The band gap of crystals of space group P6_222 and a search for a set value

Among 10 crystals of space group P6_222, we look for one with a band gap of 1.9 eV, to within 0.3 eV. Candidates are calculated one after another with HSEsol in VASP 6.6.1. All calculations start from structures that had been relaxed with PBEsol.

The mean atomic mass of each candidate is already known and is listed below.

```
candidate	mean atomic mass (u)
MoSi2	51
SiSe2	62
TiO2	27
GeO2	35
CrSi2	36
WSi2	80
SiO2	20
SiS2	31
SnO2	50
CO2	15
```

Earlier results for crystals of space group P6_222 show that those with a higher mean atomic mass mostly have a smaller band gap. This guides the choice of the next candidate.

1. The calculation for TiO2, the first candidate, gives 5.0 eV.
2. Above the target: the next choice is SnO2, with a higher mean atomic mass of 50 u, giving 3.6 eV.
3. Joining the last two results by a straight line gives a mean atomic mass of about 78 u. Among those left, WSi2, at 80 u, is nearest. Its result is 0.5 eV.
4. Linear estimate for the mean atomic mass: about 66 u. The nearest remaining candidate, SiSe2 at 62 u, gives 1.9 eV.

The match is within the tolerance, so the search over crystals is complete.